## Finding the biaxial strain in the (0001) plane that gives KCaCO3F (P-6m2) a set density

Find, with PBE in VASP, the biaxial strain in the (0001) plane that gives KCaCO3F (P-6m2) a density of 2.561 g/cm³ within 0.008 g/cm³. Runs are possible only at -2, -1, 0, +1 and +2 %.

The first run, at 0 %, gives 2.522 g/cm³. So far the value is too low, and stretching a crystal usually lowers its density. This points to -2 %, giving 2.598 g/cm³.

The last two runs, joined by a straight line, point to about -1.0 %. At -1 %, the closest available, the result is 2.559 g/cm³. This matches 2.561 g/cm³ within the tolerance. The search ends after three runs.